## A target maximum gap near the Fermi level among point defects in crystals that contain nitrogen

There are 17 candidates, all point defects in crystals that contain nitrogen. The goal is a maximum gap near the Fermi level of 1.070 eV, with a tolerance of 0.200 eV. Calculations use r2SCAN in VASP, one crystal at a time.

Earlier calculations supply the distance to the site's neighbours for each candidate. The table below gives them.

| candidate | crystal structure | defect | mean distance to neighbours (Å) |
|---|---|---|---|
| CuPN2 | I-42d | Ge-doped, cell of 32 atoms | 2.1643 |
| Al2InN3 | P3m1 | Cd-doped, cell of 48 atoms | 2.1749 |
| Sc4InN5 | R-3m | O-doped, cell of 30 atoms | 2.3345 |
| Sc2InN3 | Immm | 25% Zr | 2.2635 |
| Al2GaN3 | C222 | S-doped, cell of 24 atoms | 2.2587 |
| RbScCdN2 | P-4m2 | Cs-doped, cell of 30 atoms | 3.2302 |
| Ti2N2O | Cmc2_1 | F-doped, cell of 30 atoms | 1.9495 |
| CaCN2 | R-3m | B-doped, cell of 32 atoms | 1.3288 |
| AlN | rock salt | 12.5% Er | 2.1940 |
| GaInN2 | I-42d | Pb-doped, cell of 32 atoms | 2.2142 |
| Sc3In2N5 | C2/m | C-doped, cell of 30 atoms | 2.2905 |
| SiGe4SnN8 | C2/m | 6.25% C | 2.0423 |
| BN | wurtzite | Se-doped, cell of 36 atoms | 1.8760 |
| Y2Sc5N7 | R-3m | 4.76% O | 2.3738 |
| SiC2N4 | Pn-3m | Ga-doped, cell of 56 atoms | 1.8539 |
| Al2Ga2InN5 | R3m | 6.67% O | 2.0316 |
| Si3Sn3N8 | Pm | Ge-doped, cell of 28 atoms | 1.8890 |

Earlier results cover point defects in crystals that contain nitrogen. In these, the maximum gap near the Fermi level is mostly smaller where the distance to the site's neighbours is larger. The search uses this as a guide.

Ge-doped Si3Sn3N8 is calculated first. It gives 1.888 eV.

Too high. Ge-doped CuPN2, with a larger distance to the site's neighbours of 2.1643 Å, comes next. It yields 0.926 eV.

This is the crystal that was looked for. The search took two runs.